At what biaxial strain in the (100) plane does the density of TiGeO4 (Cmmm) reach 4.89 g/cm³, within 0.02 g/cm³? Calculations with PBE in VASP are used to answer this. Calculations are available only at -2, -1, 0, +1 and +2 %.

A first calculation at 0 % gives 4.98 g/cm³. Given that stretching a crystal usually lowers its density and that the present value is too high, the next run uses +2 %. Its result is 4.82 g/cm³.

A linear estimate from the last two runs places the target near +1.1 %. The closest setting that can be run is +1 %, and it gives 4.90 g/cm³. The target value 4.89 g/cm³ is reached within the tolerance, which ends the search.